## Setting the strain normal to the plane of TiSnPb2O6 (Pmm2) by varying the biaxial strain in the (001) plane

We look for the biaxial strain in the (001) plane that brings the strain normal to the plane of TiSnPb2O6 (Pmm2) to 5.99 %, allowing a tolerance of 0.40 %. The calculations use PBEsol in VASP. Since calculations could be done at -2.4, -1.2, +1.2 and +2.4 % only, the question must be answered among these values.

Starting at -1.2 %, we find 1.91 %.

At present the result is too low. We know that a crystal that is stretched in a plane usually gets thinner across it, and this points towards -2.4 %. That setting gives 5.94 %. We have thus reached 5.99 % within the tolerance, and the search finishes here.